There are 14 crystals that contain zirconium to choose from, and the aim is an elastic constant C11 of 213 GPa, within 10 GPa. Each candidate's elastic constant C11 is computed separately at the PET-OMat-S level in UPET.

The formation energy of every candidate is already known from previous calculations. The values are as follows.

```
candidate     structure  formation energy (eV/atom)
ZrMoCN             P3m1                       -0.75
ZrAg             P4/nmm                       -0.14
LiZrSiP          P4/nmm                       -0.87
ZrCoNiSi2         I-4m2                       -0.79
ZrTaNbN3           P3m1                       -1.23
ZrTi6CrC4         P-6m2                       -0.56
Zr3Ti3SiGe2       P-62m                       -0.77
ZrHfAl2Ni2        P-62m                       -0.65
Zr2TaN3           P-3m1                       -1.53
ZrSn3Se8           R-3m                       -0.55
BaSc2Zr           P-6m2                        0.27
Zr2Hf2NbN5         R-3m                       -1.66
ZrIr3        Cu3Au type                       -0.75
ScZrGaAu          F-43m                       -0.56
```

In earlier results for crystals that contain zirconium, the formation energies and elastic constants C11 have mostly moved in opposite directions, a higher formation energy usually meaning a lower elastic constant C11. The selection follows this pattern.

First in line is ZrIr3, with a calculated elastic constant C11 of 401 GPa. Being too high, the result points towards a higher formation energy. The choice falls on ZrAg (-0.14 eV/atom), which gives 132 GPa. On a linear estimate from the last two results, the target corresponds to a formation energy of roughly -0.32 eV/atom. The closest remaining candidate is ZrSn3Se8, at -0.55 eV/atom, which yields 60 GPa. The result for ZrSn3Se8 has moved away from the target, contrary to the rule of thumb, so the formation energy is evidently not all that matters. The search continues nonetheless. To raise the result, a candidate with a lower formation energy is needed, and ZrHfAl2Ni2 (-0.65 eV/atom) is calculated next, giving 213 GPa. The result agrees with the target of 213 GPa to within the tolerance, so this crystal is the one required.